### Share of Cl replaced by I needed for a target mean nearest-neighbour distance of NaCl (rock salt)

This search varies the share of Cl replaced by I for NaCl (rock salt). The target mean nearest-neighbour distance is 3.187 Å, within 0.020 Å. Each run is a calculation with PBEsol in VASP. The available settings are 0, 33.3, 66.7, 83.3 and 100 %. No other setting can be run.

Start at 83.3 %. The run gives 3.024 Å. This is too low. The direction is not yet known, so a second run is made at 100 %. It gives 3.196 Å. This is close enough. The search stops. An interpolation between runs gives about 99.1 % for exactly 3.187 Å.